At which biaxial strain in the (0001) plane does the volume per atom of Zr2Hf2SnS10 (P-3m1) come to 22.10 Å³, within 0.04 Å³? The following runs with PBE+D3(BJ) in VASP settle this. Runs are limited to -0.75, 0, +0.75 and +1.5 %, and no other setting can be chosen.

The first run, at 0 %, gives 21.83 Å³.

So far the result is too low, and stretching a crystal usually gives it more volume. The search therefore moves to +1.5 %, on the side that corrects this, and obtains 22.33 Å³.

A straight line through the last two runs reaches the target at about +0.81 %. The nearest setting available is +0.75 %, which gives 22.09 Å³.

That is close enough to 22.10 Å³ to fall within the tolerance, and the search stops after three runs.